Finding the strain along [111] under uniaxial stress that gives Mg2Si (antifluorite) a chosen phonon-limited electron mobility at 300 K across the stress

I tried to determine the strain along [111] under uniaxial stress at which Mg2Si (antifluorite) reaches a phonon-limited electron mobility at 300 K across the stress of 423 cm²/(V s), allowing a deviation of 10 cm²/(V s). All runs were done with PBEsol in Quantum ESPRESSO 7.5. The mobility also draws on other calculations: HSE06 bands from VASP, and GGA electron–phonon couplings from Quantum ESPRESSO. I could only run the calculations at 0, +1, +2 and +3 %.

I started at 0 % and got 526 cm²/(V s).

I began with the extreme setting, but the value it gave was too high. All remaining settings lay on one side of it. With +2 % I obtained 350 cm²/(V s).

The straight line through the two most recent points meets the target at about +1.2 %, so I chose +1 % as the nearest possible setting. This gave 423 cm²/(V s).

Since this lies within the tolerance, I took it as the final result and stopped.